# Search over pressure for the density of Be (hcp)

Be (hcp), density. Want 2.003 g/cm³, within 0.010 g/cm³. Will scan pressure. MACE-MPA-0 calculations in MACE. Settings are limited to 0, 2.5, 5 and 10 GPa. Other values cannot be run.

Started at 0 GPa. Result: 1.929 g/cm³.
The result is too low. From physics, pressure raises the density. So the search goes to 5 GPa. It gives 1.982 g/cm³.
Good direction. Not enough. Tried 10 GPa: 2.034 g/cm³.
The search ends here. The results for 5 GPa and 10 GPa bracket 2.003 g/cm³, but both miss the tolerance. 5 GPa comes closest with 1.982 g/cm³. A line through the two results hits 2.003 g/cm³ near 7.0 GPa.